We have 9 crystals of space group Cmcm and want one whose maximum zone-centre phonon frequency without LO shift is 3864 cm⁻¹, give or take 100 cm⁻¹. The maximum zone-centre phonon frequency without LO shift is calculated with Quantum ESPRESSO 7.5 at the PBE level, one crystal at a time.

For every candidate we already know the mean atomic mass, as shown in the following table.

| candidate | mean atomic mass (u) |
|---|---|
| Si | 28.1 |
| KTaO3 | 53.6 |
| AgBF4 | 32.4 |
| RbHO | 34.2 |
| LiTaO3 | 47.2 |
| NaBF4 | 18.3 |
| NaHO | 13.3 |
| Na2AuP | 68.5 |
| TlCl | 119.9 |

Earlier results for crystals of space group Cmcm show that those with a higher mean atomic mass mostly have a lower maximum zone-centre phonon frequency without LO shift. We use this to guide our choice.

The first candidate is LiTaO3. Its maximum zone-centre phonon frequency without LO shift comes out as 857 cm⁻¹.

Since the value is too low, we look for a lower mean atomic mass. NaHO has 13.3 u, and its result is 3802 cm⁻¹.

This is close enough, so this crystal is our answer after two runs.